At which biaxial strain in the (001) plane does the mean nearest-neighbour distance of ScAlInN3 (I4mm) come to 2.072 Å? The tolerance is 0.001 Å. Runs are done with PBEsol in VASP. The available settings are 0, +0.5, +1 and +1.5 %. No others can be run.

At 0 %, the first calculation gives 2.079 Å. An extreme setting was used for the first run. The value it gave was too high. The search can only move one way from there. +1 % came next. It gave 2.065 Å.

Drawing a straight line through the two latest runs points to about +0.50 %. So the next run is at +0.5 %, which gives 2.072 Å. This is within the tolerance. The search ends here.

Below is the full list of runs, kept in the order they were made.

<table>
<tr><th>strain (%)</th><th>mean nearest-neighbour distance (Å)</th></tr>
<tr><td>0</td><td>2.079</td></tr>
<tr><td>1</td><td>2.065</td></tr>
<tr><td>0.5</td><td>2.072</td></tr>
</table>